Finding the biaxial strain in the (001) plane that gives Na2S (antifluorite) a target phonon-limited electron mobility at 300 K

At which biaxial strain in the (001) plane does Na2S (antifluorite) attain a phonon-limited electron mobility at 300 K of 88.2 cm²/(V s), within 0.8 cm²/(V s)? PBEsol calculations in Quantum ESPRESSO address this. For the mobility, the bands were fitted to HSE06 in VASP, and the electron–phonon couplings come from a GGA in Quantum ESPRESSO. The accessible settings are limited to -2, -1, 0, +1 and +2 %.

The first run, at 0 %, gives 85.5 cm²/(V s). Below target after one run, the search continues at -1 %, with a result of 88.1 cm²/(V s). Since this matches the target of 88.2 cm²/(V s) within the tolerance, no further runs are needed.